The aim here is to find, among 10 crystals that contain rubidium, one with a minimum direct gap of 4.84 eV to within 0.10 eV. Each candidate is calculated in turn using PBE+D3(BJ) in Quantum ESPRESSO. All calculations start from structures that had already been relaxed with PBE. The candidates and their known mean atomic mass are as follows.

| candidate | mean atomic mass (u) |
|---|---|
| Rb2SrCaBr6 (P2_1/c) | 78 |
| Cs2RbBr3 (I4/mmm) | 98 |
| Cs2RbI3 (I4/mmm) | 122 |
| Cs2RbCl3 (I4/mmm) | 76 |
| RbTlBi2O4 (C2) | 96 |
| CsRbClF (P4mm) | 68 |
| Rb2SrSnBr6 (P2_1/c) | 86 |
| Rb2SrPbBr6 (P2_1/c) | 95 |
| Rb2Mg2BiSb (P4mm) | 92 |
| Rb2BaSrBr6 (P2_1/c) | 88 |

Looking at earlier results for crystals that contain rubidium, a higher mean atomic mass usually comes with a smaller minimum direct gap. The search makes use of this. The first candidate is Rb2SrCaBr6, with a minimum direct gap of 4.49 eV. That is too low, so we turn to a crystal with a lower mean atomic mass: Cs2RbCl3, whose mean atomic mass is 76 u. It gives 4.80 eV. That settles it: this is the crystal the search set out to find.